We look for a crystal among 14 crystals of two elements with a minimum direct gap of 1.39 eV, to within 0.20 eV. Each candidate is calculated separately, using revPBE in GPAW. We start from the volume per atom of the candidates, taken from earlier calculations and collected in the table below.

| candidate | volume per atom (Å³) |
|---|---|
| SiGe (wurtzite) | 22.4 |
| SnO2 (P4_2/nmc) | 12.1 |
| SiO2 (rutile) | 8.3 |
| ZrO2 (P4_2/nmc) | 11.7 |
| ZrO2 (I4_1/amd) | 14.7 |
| SnC (wurtzite) | 16.6 |
| BeO (wurtzite) | 7.3 |
| CdTe (wurtzite) | 37.1 |
| SnO2 (Fd-3m) | 29.7 |
| WO3 (P-42_1m) | 14.6 |
| MgO (rock salt) | 9.9 |
| HfC (P6_3mc) | 16.1 |
| PbSe (rock salt) | 30.7 |
| BSb (zinc blende) | 18.5 |

Earlier results for crystals of two elements show that those with a larger volume per atom mostly have a smaller minimum direct gap. This guides which candidate to try next. Our first calculation, for PbSe, gives a minimum direct gap of 0.52 eV. Too low, so we choose a smaller volume per atom. The next candidate is SnO2 (Fd-3m) (29.7 Å³), which gives 1.42 eV. This is the crystal the search was looking for.